The question here is at which biaxial strain in the (0001) plane the volume per atom of GaGe2SbTe5 (P3m1) reaches 30.33 Å³, within 0.04 Å³. It is answered with rVV10 calculations in the unnamed code. Calculations for this entry are available only at -1.5, -0.75, 0, +0.75 and +1.5 %.

Starting at +0.75 %, the calculation gives 30.14 Å³.

So far the result is too low. It is known that stretching a crystal usually gives it more volume, so +1.5 % is the natural next step, and it gives 30.33 Å³. The result lies within the allowed deviation from the target, so the search ends after two runs.